We search 13 crystals that contain nickel for a formation energy of -3.162 eV/atom, within 0.030 eV/atom. Candidates are calculated one by one with LDA in VASP 6.6.1. From earlier calculations, the candidates have these mean nearest-neighbour distances:

| candidate | structure | mean nearest-neighbour distance (Å) |
|---|---|---|
| NiAg | WC type | 2.64 |
| In3CoNi2 | Cmmm | 2.55 |
| Hf2Al3Ni | R-3m | 2.64 |
| NiCu | C2/m | 2.42 |
| CoNi4PdPt2 | Pmmm | 2.50 |
| MnNi2Sb | Heusler | 2.56 |
| Nb2NiSi2 | Immm | 2.40 |
| Fe2Ni2Pd3Ir | Pmmm | 2.57 |
| NiPt | CsCl type | 2.53 |
| Al3NiRhRu | P4mm | 2.51 |
| Hf2NiPtSi4 | Pm | 2.41 |
| La2TiNiO6 | Fm-3m | 2.07 |
| In3Ni2Au | Cmmm | 2.62 |

In crystals that contain nickel, a larger mean nearest-neighbour distance tends to come with a higher formation energy. Earlier results show this, and it steers the next pick. NiPt is tried first. Its formation energy is -0.008 eV/atom. Since the value is too high, the next candidate has a smaller mean nearest-neighbour distance. That is Nb2NiSi2, with 2.40 Å. Its result is -0.779 eV/atom. This lies above the target. We move to a smaller mean nearest-neighbour distance and pick La2TiNiO6 (2.07 Å). It gives -3.178 eV/atom. This is the crystal we looked for.